We determine the share of O replaced by Se at which the transverse speed of sound of BaO (rock salt) reaches 2.460 km/s within 0.020 km/s, using PBE calculations in VASP. Calculations are available only at the following settings: 0, 25, 75 and 100 %.

The first setting, 75 %, yields 2.178 km/s.

This is below the target. A second run at 0 % establishes the direction and gives 2.453 km/s.

The target of 2.460 km/s is thus reached within tolerance after two runs.